Among 13 crystals that contain iron, one with a transverse speed of sound of 2.513 km/s is sought. The tolerance is 0.080 km/s. Candidates are calculated one after the other with PET-OMat-S in UPET 0.3.1. Known values of the mean atomic mass for the candidates are these.

| candidate | mean atomic mass (u) |
|---|---|
| Fe3Ni2Pd (C2/m) | 65 |
| Fe2CoAu (Pmmm) | 92 |
| Ba2FeTeO6 (Fm-3m) | 55 |
| LuFe4P12 (Im-3) | 45 |
| Fe3CoB2 (Fmm2) | 41 |
| In12FeOs3 (Amm2) | 125 |
| Fe2Ni2Pd3Pt (Amm2) | 93 |
| Li2FeP2Te6 (P312) | 82 |
| Fe2Co2Ni3Pd (Pmm2) | 64 |
| MnFe2Co (P2/m) | 56 |
| FeP (I4/mmm) | 43 |
| Hf2NbFeO8 (Cmm2) | 53 |
| Sc4Fe3CoRh4 (P2/m) | 68 |

The candidates are crystals that contain iron. For such crystals that contain iron, earlier results link a higher mean atomic mass with a lower transverse speed of sound in most cases. The choice relies on this link.

The search starts with In12FeOs3. The result is 2.321 km/s. That is too low. The next candidate has a lower mean atomic mass. It is Fe2Ni2Pd3Pt, with a mean atomic mass of 93 u. It gives 2.539 km/s. This crystal is the one sought. The search ends.